Which strain along [001] under uniaxial stress gives SiO2 (P4_12_12) a maximum zone-centre phonon frequency without LO shift of 1184 cm⁻¹, within 1 cm⁻¹? Runs with PBEsol in the unnamed plane-wave code settle the question. Calculations are available only at the following settings: 0, +1, +2 and +3 %.

A first run is made at 0 %. It gives 1178 cm⁻¹.

A value that is too low at an extreme setting leaves one direction open. The search moves to +2 %, which gives 1187 cm⁻¹.

The last two runs, joined by a straight line, meet the target at about +1.3 %. The run at +1 %, the nearest available, gives 1182 cm⁻¹.

The target of 1184 cm⁻¹ falls between the results for +1 % and +2 %, which are neighbours among the available settings. Neither result is within the tolerance, so the search ends without a match. The nearest value, 1182 cm⁻¹, comes from +1 %, and linear interpolation places the target at about +1.4 %.